# Searching crystals of space group Pmn2_1 for a given density of states near the Fermi level

Using rev-vdW-DF2 in CP2K, I calculate the density of states near the Fermi level of 10 crystals of space group Pmn2_1 one by one until one comes to 0.229 states/eV per atom, within 0.006 states/eV per atom.

Earlier calculations give the volume per atom for each candidate, as listed here.

```
candidate  volume per atom (Å³)
PdPtSi2                    15.2
Ag2SiSn                    20.7
HgSiB2C                    13.8
Pd2SiSn                    17.7
InPt2Sb                    20.2
InPt2As                    18.5
InPt2P                     17.4
HgSnB2C                    16.2
Pt2SiSn                    17.9
InPt2Bi                    21.1
```

For crystals of space group Pmn2_1, a larger volume per atom has mostly gone with a higher density of states near the Fermi level in earlier results, and this guides my choice. The first candidate is InPt2Bi, and its density of states near the Fermi level comes out as 0.547 states/eV per atom. I need a lower value, so I go to a crystal with a smaller volume per atom. For HgSiB2C, with 13.8 Å³, I get 0.130 states/eV per atom. A straight line through the last two results puts the target at a volume per atom of about 15.5 Å³. Of the candidates left, PdPtSi2 comes nearest (15.2 Å³), and it gives 0.241 states/eV per atom. At this point I have to report that the search found nothing. From the rule I followed and the results collected, the volume per atom of the wanted crystal should lie between 13.8 Å³ and 15.2 Å³. No candidate still on my list has a volume per atom in that range. For comparison, the closest result was PdPtSi2's, 0.241 states/eV per atom.